## Screening crystals that contain aluminium for a target Young's modulus

Calculations with SevenNet-l3i5 in SevenNet are carried out on 9 crystals that contain aluminium, one at a time, to find one with a Young's modulus of 210 GPa, within 6 GPa. The table below lists the previously calculated mean nearest-neighbour distance for each of the candidates.

| candidate | structure | mean nearest-neighbour distance (Å) |
|---|---|---|
| AlP | WC type | 2.5602 |
| YScAl2O6 | P-3m1 | 1.9345 |
| LiAlFe4Se8 | F-43m | 2.4245 |
| YAlIn2O6 | R3 | 2.0271 |
| V12AlSn3 | Fm-3 | 2.4894 |
| Al3Ga2In2P7 | I-4m2 | 2.4166 |
| AlAgPtIr | P4mm | 2.6706 |
| Al3Ga3AsP5 | Cm | 2.3827 |
| AlGaIn4As6 | Cm | 2.5524 |

Among crystals that contain aluminium, a larger mean nearest-neighbour distance has mostly been found together with a lower Young's modulus in earlier results, and the search is directed accordingly. Al3Ga3AsP5 is taken as the first candidate. The calculated Young's modulus is 100 GPa. The value lies below the target. The search therefore moves to YScAl2O6, whose mean nearest-neighbour distance of 1.9345 Å is smaller, and obtains 220 GPa. A straight line through the last two results places the target at a mean nearest-neighbour distance of about 1.9719 Å. Of the remaining candidates, YAlIn2O6 comes closest, at 2.0271 Å, and gives 175 GPa. No candidate remains to be evaluated within the expected interval. The results obtained and the selection rule place the mean nearest-neighbour distance of the wanted crystal between 1.9345 Å and 2.0271 Å, and no untried candidate lies there. The nearest value found was 220 GPa, for YScAl2O6.